Problem: find the biaxial strain in the (0001) plane at which the mean nearest-neighbour distance of WMoSe2S2 (P3m1) reaches 2.4435 Å within 0.0020 Å. The mean nearest-neighbour distance is calculated with PET-MAD-S 1.6+D3(BJ) in UPET. Runs can be performed at -4.5, -3, -1.5 and 0 %, and at no other setting.

A first calculation at -1.5 % returns 2.4367 Å. The current result is too low, and stretching a crystal usually moves its atoms apart. The search therefore moves to 0 %. Result: 2.4482 Å. The target 2.4435 Å is bracketed by the results for the adjacent settings -1.5 % and 0 %, and neither result is within the tolerance. Of the two, 0 % comes closer, at 2.4482 Å. Interpolating linearly, the target would be reached near -0.6 %.